For Cd2TeSe (R-3m), runs with PET-OMAD-S in UPET search for the strain along [0001] under uniaxial stress that brings the mean nearest-neighbour distance to 2.883 Å, within 0.001 Å. Sampling is restricted to -1.2, 0, +1.2 and +2.4 %, with nothing in between.

A first calculation at +1.2 % returns 2.881 Å. So far the result is too low. Because stretching a crystal usually moves its atoms apart, the search turns to +2.4 %. The run there gives 2.883 Å. The target of 2.883 Å is met within the tolerance, and the search is complete after two runs.